Among 14 crystals of three elements, we seek a crystal whose band gap equals 4.23 eV to within 0.20 eV. Candidates are calculated one after the other with AM05, using SIESTA. From earlier calculations, the formation energy of the candidates is as follows.

| candidate | structure | formation energy (eV/atom) |
|---|---|---|
| ZnCd3S4 | Cmmm | −0.60 |
| Cd2SeS | P-4m2 | −0.60 |
| GaIn2Sb3 | P3m1 | −0.11 |
| Pb3Te2Se | P-3m1 | −0.47 |
| Si2Ge3Pb | I-4m2 | 0.17 |
| K4PbO4 | P-1 | −1.38 |
| AlGa2N3 | Cm | −0.93 |
| Hg2SeS | P-4m2 | −0.35 |
| LaAl3Cu | I4mm | −0.43 |
| Si3CO8 | P3m1 | −2.12 |
| RbReO4 | I4_1/a | −1.94 |
| MgZn3O4 | Pm | −1.72 |
| Ag3Pd3Sn2 | Pmm2 | −0.25 |
| ZnPbTe2 | R3m | −0.18 |

Earlier results for crystals of three elements show that those with a higher formation energy mostly have a smaller band gap. This guides the choice of the next candidate.

The search begins with Hg2SeS. Its band gap is 0.00 eV.

Being below the target, the result points to a crystal with a lower formation energy. For Si3CO8, with −2.12 eV/atom, the calculation gives 4.72 eV.

A linear estimate from the last two results puts the target near a formation energy of −1.94 eV/atom. The closest remaining candidate is RbReO4, with −1.94 eV/atom, which yields 4.24 eV.

With 4.24 eV, RbReO4 satisfies the target, and the search is complete after three runs.